### Screening of crystals of four elements for a chosen longitudinal speed of sound

Using MACE 0.3.16 with MACE-MPA-0, longitudinal speed of sound is calculated candidate by candidate to find which of 15 crystals of four elements reaches 5.94 km/s within 0.10 km/s.

The table below lists the mean nearest-neighbour distance of each candidate, known from earlier calculations.

```
candidate     structure  mean nearest-neighbour distance (Å)
Sc3InFe2S8         R-3m                               2.4125
MgSnSeC            Amm2                               2.2851
Zr10SiSb6As       P-31m                               2.8415
ZrTiCo4Si4         C2/m                               2.3506
NbCrSiC             R3m                               2.1935
TaPbAsO6           P312                               1.9731
La8SeS7O4            P1                               2.6041
TiCrCN               Cm                               2.0153
Al2In4Sb3As3         C2                               2.6068
LiCr4AlS8         F-43m                               2.3430
RbKSnI6              Pc                               3.0922
Fe2NiCuPt4       P4/mmm                               2.6637
Ta4Fe4Bi3Sb       P-43m                               2.5716
Y2Pt2SbAs           R3m                               2.7914
MgMoPb2O6         Fm-3m                               2.1414
```

Within crystals of four elements, previous results link a larger mean nearest-neighbour distance mostly to a lower longitudinal speed of sound. The next candidate is chosen with this in mind.

For Ta4Fe4Bi3Sb, the first candidate, the calculated longitudinal speed of sound is 4.38 km/s. Since the value is too low, MgSnSeC is tried next, having a smaller mean nearest-neighbour distance of 2.2851 Å. It yields 4.82 km/s. A smaller mean nearest-neighbour distance is needed, and TiCrCN (2.0153 Å) is calculated next, returning 8.22 km/s. A straight line through the last two results puts the target at a mean nearest-neighbour distance of about 2.1962 Å. Closest among those left is NbCrSiC (2.1935 Å), which gives 6.47 km/s. Combining the completed calculations with the search criterion places the mean nearest-neighbour distance of the sought crystal between 2.1935 Å and 2.2851 Å. None of the untested candidates lies within this window. Among the crystals computed so far, NbCrSiC came closest, with 6.47 km/s.